The question here is at which pressure the volume per atom of Sr2ZnPdSi6 (Cm) reaches 16.20 Å³, within 0.20 Å³. I answered it with PBE calculations in GPAW. I should say that runs are possible at 0, 5, 10, 15 and 20 GPa and at nothing in between.

The first setting tried was 0 GPa, and it gave 19.20 Å³. The value so far is too high. Since pressure lowers the volume per atom, the next setting belongs on the side that corrects this, so I tried 5 GPa, which gives 18.13 Å³. A linear estimate from the last two runs gives about 14.0 GPa. The next run was therefore at 15 GPa, the nearest available setting, with a result of 16.66 Å³. Drawing a straight line through the last two results puts the target at roughly 18.1 GPa. The closest setting I could use was 20 GPa, and it gave 16.11 Å³. That meets the target within the tolerance, so there was no need to go further. In all, the search used four runs.

I have collected all of these runs in the table below, kept in the order in which they were made.

| pressure (GPa) | volume per atom (Å³) |
|---|---|
| 0 | 19.20 |
| 5 | 18.13 |
| 15 | 16.66 |
| 20 | 16.11 |